## Searching crystals that contain vanadium for a given Sommerfeld coefficient

This section looks for one among 10 crystals that contain vanadium with a Sommerfeld coefficient of 1.53 mJ/(K²·mol of atoms), within 0.10 mJ/(K²·mol of atoms). Candidates are calculated one at a time with PBEsol+DMFT in w2dynamics 1.1.5 on the bands of Quantum ESPRESSO 7.5. The structures used here come from an earlier relaxation with r2SCAN. The calculations assume a paramagnet at 600 K. For each candidate, the maximum instantaneous d-shell moment is already known from earlier calculations. The following table gives these values.

| candidate | structure | max. instantaneous moment of a d shell (μB) |
|---|---|---|
| VSi2 | Fddd | 1.83 |
| VW | Cmmm | 1.84 |
| VMn2Ga | Heusler | 2.61 |
| V7Pt | Im-3m | 1.91 |
| V2W3N5 | P-6m2 | 1.73 |
| Ta2V2Si4AsP3 | I4mm | 1.79 |
| BaSr2V3O9 | P-3m1 | 1.59 |
| V2Zn5Fe | P-4m2 | 2.37 |
| VGe | P2_13 | 1.91 |
| HfTaVC3 | Imm2 | 1.78 |

Earlier work on crystals that contain vanadium gives a rule. A larger maximum instantaneous d-shell moment mostly means a larger Sommerfeld coefficient. The search follows this rule.

The first calculation is for V7Pt. Its Sommerfeld coefficient is 2.29 mJ/(K²·mol of atoms).

This is too high. So the next candidate should have a smaller maximum instantaneous d-shell moment. It is VW, with a maximum instantaneous d-shell moment of 1.84 μB. It gives 2.66 mJ/(K²·mol of atoms).

The value for VW does not follow the rule of thumb. It moved away from the target. Other factors besides the maximum instantaneous d-shell moment matter. The search continues. To bring the result down, a crystal with a smaller maximum instantaneous d-shell moment is chosen, namely V2W3N5 at 1.73 μB, and it yields 1.26 mJ/(K²·mol of atoms).

On a straight line through the last two points, the target lies at a maximum instantaneous d-shell moment of about 1.75 μB. HfTaVC3, with 1.78 μB, is nearest among those left. Its result is 1.09 mJ/(K²·mol of atoms).

For HfTaVC3, the value moved away from the target, against the rule. The maximum instantaneous d-shell moment alone does not decide the result. The search continues. Since the value fell short of the target, VSi2 was chosen for its larger maximum instantaneous d-shell moment of 1.83 μB. Its result was 1.47 mJ/(K²·mol of atoms).

With 1.47 mJ/(K²·mol of atoms), VSi2 meets the target of 1.53 mJ/(K²·mol of atoms). In total, five runs were needed.